## Which pressure gives HfRh3 (Cu3Au type) the wanted Fermi velocity

Search over the pressure for HfRh3 (Cu3Au type), target Fermi velocity 5.02 ×10⁵ m/s, tolerance 0.01 ×10⁵ m/s. Method SCAN, program VASP. Only the following settings are open for runs: 0, 4, 8 and 12 GPa.

The first calculation, at 0 GPa, yields 4.75 ×10⁵ m/s. The starting setting was the end of the available range, and its value was too low. The search can move in one direction only. Next: 8 GPa, giving 4.93 ×10⁵ m/s. The last two runs, joined by a straight line, put the target near 12.0 GPa. At 12 GPa, the nearest setting, the result is 5.02 ×10⁵ m/s. That meets the target: at 12 GPa, 5.02 ×10⁵ m/s, after three runs.